## Screening crystals that contain vanadium by Sommerfeld coefficient

Which of these 13 crystals that contain vanadium has a Sommerfeld coefficient of 2.72 mJ/(K²·mol of atoms), within 0.20 mJ/(K²·mol of atoms)? We find out by calculating one candidate after another with PBEsol+DMFT in w2dynamics 1.1.5 on the bands of Quantum ESPRESSO 7.5. Structure relaxation was done separately, with r2SCAN. DMFT describes the paramagnet at 600 K.

Here is the maximum instantaneous d-shell moment of each candidate, known from earlier calculations:

| candidate | structure | max. instantaneous moment of a d shell (μB) |
|---|---|---|
| VW2N3 | R32 | 1.734 |
| V7Ir | I4/mmm | 1.901 |
| Nb2V | I4/mmm | 1.916 |
| V2In | I4/mmm | 1.941 |
| ZrV3N4 | Pm-3m | 1.937 |
| VWB4 | Pmmm | 1.813 |
| VSb3N5 | Cm | 1.584 |
| HfV3Co4 | Im-3m | 2.061 |
| V6SiSn | Pm-3 | 1.906 |
| VGe2 | P6_222 | 1.909 |
| HfV2SiC4 | P3m1 | 1.732 |
| V2W3N5 | P-6m2 | 1.729 |
| VS | Pnma | 1.905 |

For crystals that contain vanadium, earlier results point one way: a larger maximum instantaneous d-shell moment mostly comes with a larger Sommerfeld coefficient. The choice of candidate follows this.

Starting with Nb2V, we get a Sommerfeld coefficient of 4.61 mJ/(K²·mol of atoms). Since that is too high, we pick a crystal with a smaller maximum instantaneous d-shell moment, namely VWB4 at 1.813 μB. It gives 1.28 mJ/(K²·mol of atoms). Join the last two results with a straight line and the target falls at a maximum instantaneous d-shell moment near 1.858 μB. We take V7Ir, with 1.901 μB, and get 2.74 mJ/(K²·mol of atoms). This is the crystal that was sought, with a value matching 2.72 mJ/(K²·mol of atoms).